# Finding the strain along [100] under uniaxial stress that gives ZrTaW2Si8 (C222) a wanted volume per atom

At which strain along [100] under uniaxial stress does the volume per atom of ZrTaW2Si8 (C222) reach 14.33 Å³, within 0.01 Å³? To answer this, calculations with PET-OMat-S in UPET are run at several settings. For this question we are restricted to runs at -3, -2, -1 and 0 %.

The search opens with a run at 0 %, and the result is 14.57 Å³. The result up to this point is too high. It is known that stretching a crystal usually gives it more volume, so the setting has to be shifted accordingly, and with -2 % the calculation gives 14.41 Å³.

Drawing a straight line through the two latest results, we expect the target near -3.0 %. We therefore run at -3 %, the closest setting available, and obtain 14.32 Å³. With this result inside the tolerance, the search stops, having taken three runs in total.